**Search among crystals of three elements for a target Debye temperature**

Target: a Debye temperature of 291.7 K, within 10.0 K. Candidates: 12 crystals of three elements. Method: r2SCAN in VASP, one candidate per run. The following table gives the mean atomic mass of each candidate, known before the search.

\begin{tabular}{lr}
\hline
candidate & mean atomic mass (u) \\
\hline
Sc2AlN3 (I4/mmm) & 26.5 \\
RbCaF3 (cubic perovskite) & 36.5 \\
GeSn3O8 (Cmmm) & 46.4 \\
Y3ScP4 (Pm-3m) & 54.4 \\
GaInN2 (Cm) & 53.1 \\
Al3GaSb4 (P-43m) & 79.7 \\
Hg4SeS3 (P3m1) & 122.2 \\
Al4SbAs3 (Pmm2) & 56.8 \\
ScInN2 (P4/mmm) & 46.9 \\
SrAgO2 (P4/mmm) & 56.9 \\
LaGaO3 (cubic perovskite) & 51.3 \\
Ca3MgSe4 (Pm-3m) & 57.6 \\
\hline
\end{tabular}

The choice of the next candidate follows a trend from earlier results for crystals of three elements: where the mean atomic mass is higher, the Debye temperature is mostly lower.

Run 1: ScInN2, with a Debye temperature of 637.2 K. Above target, so the next candidate is Al3GaSb4, with a higher mean atomic mass of 79.7 u. It gives 288.5 K. The crystal meets the criterion, so no further candidate is needed. Total: two runs.